Finding the pressure at which CdS (wurtzite) reaches the wanted lattice thermal conductivity at 300 K

At what pressure does the lattice thermal conductivity at 300 K of CdS (wurtzite) come to 5.52 W/(m K), within 0.60 W/(m K)? The runs below, done with PBEsol in VASP, answer this. Keep in mind that we can run it at 0, 2, 4 and 6 GPa, and at no other setting.

At 0 GPa, the first calculation gave 14.05 W/(m K). Next comes 2 GPa, with a result of 10.74 W/(m K). The reason for this choice is that the first run, at an end of the available settings, gave a value that was too high, which leaves only one side open. A straight line through the last two runs reaches the target at about 5.2 GPa. The nearest setting available is 6 GPa, which gave 4.00 W/(m K). Between 2 GPa and 6 GPa the result passes the target, so 4 GPa was next. It came out at 7.20 W/(m K). So no available setting works here. The results for the neighbouring settings 4 GPa and 6 GPa bracket 5.52 W/(m K), but both miss the tolerance. 6 GPa is the closer one, giving 4.00 W/(m K). If we join the two results with a straight line, it reaches 5.52 W/(m K) at about 5.1 GPa.

Here are all the runs described above, in the order I made them.

```
pressure (GPa),lattice thermal conductivity at 300 K (W/(m K))
0,14.05
2,10.74
6,4.00
4,7.20
```